## Picking a crystal from crystals of space group P2_1/c to match a set volume per atom

The task is to pick from 12 crystals of space group P2_1/c one whose volume per atom is 20.080 Å³, to within 0.400 Å³. I run PBEsol calculations in the unnamed plane-wave code for one candidate after another.

Below is the mean atomic mass of every candidate, known before the search.

\begin{tabular}{lr}
\hline
candidate & mean atomic mass (u) \\
\hline
LiBeN & 10 \\
ZrSe2 & 83 \\
ZrO2 & 41 \\
Ca4GeN4 & 32 \\
Ag2Te & 114 \\
HfVO4 & 49 \\
ZrS2 & 52 \\
SiO2 & 20 \\
HfS2 & 81 \\
Rh2SiGe & 77 \\
NbVSe4 & 77 \\
Li2SO4 & 16 \\
\hline
\end{tabular}

Among crystals of space group P2_1/c, a higher mean atomic mass has mostly gone with a larger volume per atom in earlier results, and this guides my choice.

1. I start with Ag2Te, whose volume per atom comes out as 21.823 Å³.
2. The value is too high, so the next candidate is ZrSe2, with a lower mean atomic mass of 83 u. It yields 22.693 Å³.
3. With ZrSe2 I went further from the target, contrary to the rule of thumb. The mean atomic mass alone does not decide the matter, and I go on. To bring the value down I need a lower mean atomic mass, so I calculate NbVSe4 (77 u) and find 19.892 Å³.

This crystal is the answer, and I need no further candidates.